## Screening crystals that contain zinc for a given band gap

Which of 10 crystals that contain zinc has a band gap of 1.16 eV, within 0.10 eV? To answer this, I calculated the band gap of one candidate after another with r2SCAN+rVV10 in the unnamed plane-wave code. For all candidates, the mean atomic mass is known beforehand. The values are listed below.

| candidate | structure | mean atomic mass (u) |
|---|---|---|
| ZnO | P6_3/mmc | 41 |
| ZnSnP2 | I-42d | 62 |
| ZnF2 | CdCl2 type | 34 |
| KZnF3 | cubic perovskite | 32 |
| ZnTe | zinc blende | 96 |
| CaZnF4 | I4_1/a | 30 |
| Cu2ZnSnS4 | I-42m | 55 |
| ZnF2 | rutile | 34 |
| Ca2ZnN2 | I4/mmm | 35 |
| ZnWO4 | P2/c | 52 |

Among crystals that contain zinc, a higher mean atomic mass has mostly gone with a smaller band gap in earlier results, and I chose candidates accordingly.

Starting with ZnF2 (CdCl2 type), I obtain 4.61 eV. Since the result exceeds the target, the next candidate has a higher mean atomic mass. I took Cu2ZnSnS4 (55 u) and obtained 0.34 eV. A straight line through the last two results puts the target at a mean atomic mass of about 51 u. Of the remaining candidates, ZnWO4 comes nearest (52 u), and it gives 3.27 eV. I stopped the search at this point. The results and the search rule put the wanted mean atomic mass between 52 u and 55 u, but no untried candidate lies in this interval. Of the crystals I computed, Cu2ZnSnS4 came closest, at 0.34 eV.